Adjusting pressure to obtain a given lattice parameter c for Ca2TaSnO6 (P4/mmm)

Calculations with LDA, run in VASP, are used to locate the pressure at which the lattice parameter c of Ca2TaSnO6 (P4/mmm) comes to 3.9122 Å, with a tolerance of 0.0030 Å. Calculations are available at 0, 2.5, 5 and 10 GPa and at no other settings.

Starting at 0 GPa gives a value of 3.9757 Å. So far the result is too high. It is known that pressure usually shortens the lattice parameters, and this points the search toward 2.5 GPa. The value there is 3.9574 Å.

A linear estimate from the last two results puts the target near 8.7 GPa. The closest setting that can be used is 10 GPa, where the result is 3.9114 Å. The search ends here. At 10 GPa the value is 3.9114 Å, close enough to 3.9122 Å, and three runs were made in all.